Determination of the biaxial strain in the (0001) plane at which YScInN3 (P-3m1) attains a target mean nearest-neighbour distance

The biaxial strain in the (0001) plane at which the mean nearest-neighbour distance of YScInN3 (P-3m1) reaches 2.365 Å, within 0.002 Å, was sought by calculations at the PBE level with VASP. The accessible settings are restricted to 0, +1, +2 and +3 %, and no runs are possible at any other value.

The search was started at 0 %. The result was 2.341 Å.

A value that is too low has been obtained up to this point. Since stretching a crystal usually moves its atoms apart, the setting +2 % is selected next, and the result is 2.365 Å.

The target of 2.365 Å is thus met within the tolerance, and the search is ended after two runs.